The aim was to find which of 14 crystals that contain cadmium had an elastic constant C11 of 82 GPa, within 6 GPa. The elastic constant C11 was calculated for one candidate at a time with PBEsol in the unnamed plane-wave code.

Values of the volume per atom from earlier calculations are given below for all candidates.

```
candidate            volume per atom (Å³)
CdGeAs2 (I-42d)                      25.0
Li2CdSiTe4 (I-42m)                   29.6
Al3GaCd4As4S4 (R3m)                  23.5
AlGaIn2Cd2O8 (R3m)                   12.5
Al4CdAs4Te (R3m)                     24.7
MgCd5Te3Se3 (P3m1)                   30.8
Cd2SeS (P4/mmm)                      21.0
ZnCd3Te4 (P3m1)                      32.6
CdAu2SiTe4 (I-42m)                   30.2
Cd2TeSe (R-3m)                       24.6
MgCd3Se2S2 (P3m1)                    25.8
CdRe3Ge2 (P6/mmm)                    17.7
Zn3CdSe4 (P-43m)                     23.7
CdAs2 (I4_122)                       24.6
```

The choice was guided by earlier results for crystals that contain cadmium, in which a larger volume per atom mostly went with a lower elastic constant C11.

1. The search began with AlGaIn2Cd2O8, which gave 212 GPa.
2. The result was too high. Next came Cd2SeS, with a larger volume per atom of 21.0 Å³, which gave 120 GPa.
3. Too high, so the search moved to a larger volume per atom, choosing Al3GaCd4As4S4 at 23.5 Å³. It gave 109 GPa.
4. By a straight line through the last two points, the target lay at a volume per atom of about 29.6 Å³. Among the remaining candidates Li2CdSiTe4 was nearest (29.6 Å³) and gave 43 GPa.
5. A linear estimate from the last two results pointed to a volume per atom of about 26.0 Å³. The nearest remaining candidate was MgCd3Se2S2 (25.8 Å³), which gave 78 GPa.

That result was within the tolerance, and the search among the crystals ended with this one.